The question was at which share of N replaced by S the lattice parameter c of VN (NiAs type) reaches 5.47 Å, within 0.03 Å. We answered it with r2SCAN calculations in VASP. Runs were only possible at 0, 5.56, 12.5 and 25 %.

At 5.56 %, the first calculation gave 5.31 Å. The value fell short of the target. To find the direction, we added a run at 12.5 % and obtained 5.37 Å. A straight line through the last two runs reached the target at about 24.1 %. The nearest available setting was 25 %, which gave 5.53 Å. We found no setting that hit 5.47 Å within the tolerance. The neighbouring settings 12.5 % and 25 % fell on either side of it, and the closer result came from 25 %, at 5.53 Å. A straight line through both results crossed the target near 20.3 %.